For GaSe (sheet), the question is which share of Se replaced by As gives a gap between filled and empty levels of 1.191 eV within 0.300 eV. Each run is a PBE calculation in GPAW 26.7.0. The entries for this crystal cover 0, 5.56, 12.5 and 25 % and no other settings.

A first calculation at 0 % yields 1.824 eV. A value above the target at the end of the range leaves only one direction open. The run with 5.56 % comes next and gives 0.091 eV. The search ends without a setting that satisfies the tolerance. The results for the neighbours 0 % and 5.56 % lie on either side of 1.191 eV. The better of the two is 0 %, at 1.824 eV. Linear interpolation between them suggests a setting of about 2.0 %.